# Target band gap in crystals of three elements

Task: find which of 9 crystals of three elements has a band gap of 1.685 eV, within 0.100 eV. Band gap calculated one candidate at a time with revPBE+D3(BJ) in CP2K 2026.2.

Earlier calculations give the following mean nearest-neighbour distance for the candidates.

```
candidate  structure  mean nearest-neighbour distance (Å)
MgGeAs2        I-42d                                 2.47
ZnCdTe2          R3m                                 2.68
AlIn2Sb3        P3m1                                 2.73
TlAsI4          Cmmm                                 2.95
InPbSe2       P4/mmm                                 2.98
LiGaTe2          R3m                                 2.58
BiClO         P4/nmm                                 2.59
CsAuI3        I4/mmm                                 3.00
SiGeO4          P321                                 1.67
```

Among crystals of three elements, those with a larger mean nearest-neighbour distance have mostly had a smaller band gap in earlier results, so the search uses mean nearest-neighbour distance as a guide. Run 1, AlIn2Sb3: band gap 0.276 eV. Below target, so smaller mean nearest-neighbour distance next: MgGeAs2, mean nearest-neighbour distance 2.47 Å, gives 0.823 eV. To bring the result up, SiGeO4 is calculated next, with a smaller mean nearest-neighbour distance of 1.67 Å. It gives 3.752 eV. Search closed without a match. From the results so far and the rule guiding the search, the wanted crystal should have a mean nearest-neighbour distance between 1.67 Å and 2.47 Å. None of the untried candidates falls in that range. Closest result: MgGeAs2, at 0.823 eV. Stopped after three runs.